Control of mean nearest-neighbour distance in In4As3P (P-43m) by strain along [111] under uniaxial stress

At which strain along [111] under uniaxial stress does the mean nearest-neighbour distance of In4As3P (P-43m) come to 2.601 Å, within 0.001 Å? This question is addressed by r2SCAN calculations performed with GPAW 26.7.0. The search is restricted to the discrete settings -0.8, 0, +0.8 and +1.6 %.

Starting at +1.6 %, we obtain 2.604 Å. The result to date is too high. It is established that stretching a crystal usually moves its atoms apart, so the search continues with 0 %, for which a value of 2.598 Å is obtained. The last two runs, joined by a straight line, indicate a setting of about +0.80 %. The nearest available choice is +0.8 %, returning 2.601 Å. This value meets the target within the tolerance, and no further calculations are required.